## The band gap of crystals that contain sulfur and the selection of a candidate

To find which of 9 crystals that contain sulfur reaches a band gap of 2.3 eV within 0.1 eV, the candidates are calculated one by one with B3PW91 in PySCF 2.15.1. Structural relaxation had already been done with PBEsol, and the calculations use those structures. Listed below is the mean atomic mass of each candidate, which is already known.

<table>
<tr><th>candidate</th><th>structure</th><th>mean atomic mass (u)</th></tr>
<tr><td>HfTiS4</td><td>I-4</td><td>59.1</td></tr>
<tr><td>Cu3TeS3Cl</td><td>R3m</td><td>56.2</td></tr>
<tr><td>Rb2S</td><td>antifluorite</td><td>67.7</td></tr>
<tr><td>HgS</td><td>zinc blende</td><td>116.3</td></tr>
<tr><td>Ba2SeS</td><td>P4/mmm</td><td>96.4</td></tr>
<tr><td>SiPbS4</td><td>I-4</td><td>60.6</td></tr>
<tr><td>Hg2TeS</td><td>P3m1</td><td>140.2</td></tr>
<tr><td>TiSnS4</td><td>I-4</td><td>49.1</td></tr>
<tr><td>Pb2SeS</td><td>C2/m</td><td>131.4</td></tr>
</table>

For crystals that contain sulfur, earlier results indicate that a higher mean atomic mass usually comes with a smaller band gap. The search uses this as a guide. Starting with Hg2TeS, the calculation gives 0.0 eV. With the value too low, SiPbS4 follows, having a lower mean atomic mass of 60.6 u. It gives 2.1 eV. Drawing a straight line through the last two results places the target near a mean atomic mass of 53.0 u. The closest remaining candidate is Cu3TeS3Cl, with 56.2 u, which yields 1.8 eV. Moving away from the target, the result for Cu3TeS3Cl runs against the rule of thumb, and mean atomic mass evidently is not all that counts. The search goes on. Next comes TiSnS4, chosen for its lower mean atomic mass of 49.1 u because the last result was too low, and it yields 2.3 eV. The tolerance is satisfied, which identifies this crystal as the one the search was looking for.